At which biaxial strain in the (001) plane does the density of TiWSi4 (Amm2) reach 7.033 g/cm³, within 0.010 g/cm³? We answer this with PBEsol calculations in GPAW 26.7.0. The accessible settings are restricted to -3.6, -2.4, -1.2 and 0 %.

The run at −1.2 % returns 6.972 g/cm³. The value is too low. Since stretching a crystal usually lowers its density, the next setting is −2.4 %, which gives 7.036 g/cm³. With this result within tolerance, the search for 7.033 g/cm³ ends.